At which biaxial strain in its plane does the electron affinity of NbReS4 (single layer) come to 5.07 eV, within 0.03 eV? I settle this with PBEsol calculations in VASP. I can run the calculations only at the following settings: 0, +1.2, +2.4 and +4.8 %.

I begin with a run at 0 % and obtain 4.39 eV. The first run, at the extreme end of the available settings, gave a result that was too low, so only the settings on one side of it remain. I continue with +1.2 %, which gives 4.56 eV. From a straight line through the last two results, I expect the target near +4.8 %. At +4.8 %, the nearest setting I can use, the result is 5.07 eV. That meets the target of 5.07 eV within the tolerance, and the search ends after three runs.